# Protocol: selecting one of the crystals that contain tin by its maximum zone-centre phonon frequency without LO shift

Using VASP with PBE, I determine which of 10 crystals that contain tin has a maximum zone-centre phonon frequency without LO shift of 573 cm⁻¹, to within 20 cm⁻¹, by calculating one candidate after another. Before starting, I collect the known volume per atom of each candidate from earlier calculations in a table.

```
candidate      structure  volume per atom (Å³)
SiSn3O8             Cmmm                11.355
Ca3SnO             Pm-3m                22.795
Si2GeSnO8             C2                16.237
Si4SnC5              R3m                11.607
SnS2               I-42d                30.774
CsRbSnCl6          F-43m                32.959
InAgSn      half-Heusler                27.152
HfTiSn2O6           Pmm2                13.995
BaSrSnPbO6           I-4                15.036
CaSnF6               R-3                18.511
```

I guide the choice by a trend seen in earlier results for crystals that contain tin: those with a larger volume per atom mostly have a lower maximum zone-centre phonon frequency without LO shift. I start with SnS2. Its maximum zone-centre phonon frequency without LO shift comes out as 338 cm⁻¹. The last value is too low. I continue with Ca3SnO, whose volume per atom of 22.795 Å³ is smaller, and get 281 cm⁻¹. With Ca3SnO, the value moved away from the target. This shows that the volume per atom is not the only thing that counts. I continue. Since the result falls short of the target, I choose BaSrSnPbO6, with a smaller volume per atom of 15.036 Å³. It yields 629 cm⁻¹. Linear estimate from the last two results: the target at a volume per atom near 16.285 Å³. The closest remaining candidate is Si2GeSnO8, with 16.237 Å³, and it yields 1059 cm⁻¹. The result for Si2GeSnO8 went against the expected direction, so the volume per atom is not all that matters. I carry on with the search. Since the result exceeds the target, I choose CaSnF6, with a larger volume per atom of 18.511 Å³. It yields 583 cm⁻¹. This crystal is the one I was looking for, so the search ends here.